The target is a shear modulus of 68.7 GPa, with a tolerance of 5.0 GPa, among 12 crystals that contain carbon. Each candidate is calculated in turn with PET-MAD-S 1.6 in UPET 0.3.1. Listed below is the formation energy of the candidates, as found in earlier calculations.

| candidate | structure | formation energy (eV/atom) |
|---|---|---|
| Zr2Hf2CN2 | I-4m2 | -1.489 |
| TiV2C3 | Immm | -0.741 |
| Zn2C | P4_2/mnm | 0.534 |
| Ge2SnC3 | Cm | 0.529 |
| HfC | rock salt | -1.123 |
| Ta3Al3C5 | P6_3/mmc | -0.440 |
| TaNbC2 | Pm | -0.720 |
| Ta3NbC2 | C2/m | -0.698 |
| Hf3W2C5 | I-4m2 | -0.155 |
| Ca2Y2Bi2C | P-6m2 | -0.516 |
| SrTa3C6 | R3m | -0.023 |
| Hf4Al2CN | P-3m1 | -0.982 |

Within crystals that contain carbon, earlier results point to a lower shear modulus for those with a higher formation energy, in most cases. This serves as a guide in the search.

Starting with TiV2C3, the calculation gives 165.9 GPa. Too high. The search turns to Ge2SnC3, whose formation energy of 0.529 eV/atom is higher, and finds 123.3 GPa. Since the value is above the target, a candidate with a higher formation energy is chosen: Zn2C, at 0.534 eV/atom. Its result is 69.2 GPa. The search ends here, since this crystal meets the target of 68.7 GPa.